The question is which of 14 crystals that contain zinc reaches a band gap of 1.2 eV, to within 0.2 eV. Each candidate is calculated in turn using HSE06@PBE in GPAW. All structures used here had first been relaxed with PBEsol.

Each candidate's mean atomic mass is known in advance and is given in the following table.

```
candidate	structure	mean atomic mass (u)
Mg2Zn3HgO6	C2	45.11
Mg3ZnO4	Pmmm	25.29
ZnHgPI	Pmm2	105.96
Zn2SiO4	I-42d	31.83
Mg3ZnO4	P-6m2	25.29
Rb3ZnCl5	I4/mcm	55.45
Mg2Zn2OF6	Pmmn	28.12
ZnAl3GaCdO8	R3m	32.60
ZnSnP2	I-42d	61.51
Mg4ZnCdO6	P-3m1	30.92
ZnSnN2	R-3m	53.03
ZnCd3Te2SeS	Cm	96.11
MgZnSi2As4	I-4	55.69
Zn2BeHgTe4	Pm	106.35
```

The next candidate was chosen using a trend from earlier results for crystals that contain zinc: a higher mean atomic mass mostly goes with a smaller band gap.

The first candidate is ZnSnN2, and its band gap comes out as 1.8 eV. Since the value is too high, the next candidate is MgZnSi2As4, with a higher mean atomic mass of 55.69 u. Its result is 1.8 eV. The result is above the target, so we choose a crystal with a higher mean atomic mass, namely ZnSnP2 (61.51 u). It gives 1.7 eV. A straight line through the last two results puts the target at a mean atomic mass of about 90.61 u. Of the remaining candidates, ZnCd3Te2SeS comes nearest (96.11 u), and it gives 1.3 eV. The search stopped here, since this crystal gives the required value within the tolerance.